At what pressure does the volume per atom of Ba2CaTeO6 (Fm-3m) come to 13.9 Å³, within 0.1 Å³? This is answered by calculations with PBE, carried out in the unnamed plane-wave code. Within this data set, results can only be looked up at 0, 3, 6 and 12 GPa.

The search starts at 0 GPa, where the result is 15.3 Å³. So far the value is too high. It is known that pressure lowers the volume per atom. This points to 6 GPa as the next setting, and the run there gives 14.5 Å³. A linear estimate from the last two runs gives about 10.5 GPa. The next run is therefore at 12 GPa, the nearest available setting, and the result is 13.9 Å³. The result is within the tolerance, so the search stops here.